The pressure at which Ti2InC (P6_3/mmc) has a lattice parameter a of 3.04 Å (tolerance 0.01 Å) is determined from a series of PET-OMAD-S calculations with UPET 0.3.1. Calculations are available only at 0, 2.5, 5, 7.5 and 10 GPa.

Starting at 2.5 GPa, the value obtained is 3.09 Å. It is known that pressure usually shortens the lattice parameters. As the value so far is too high, the search continued with 5 GPa. The result was 3.07 Å. Right direction, insufficient step. Continuing to 10 GPa gives 3.04 Å. This meets the target within the tolerance. No further runs were made.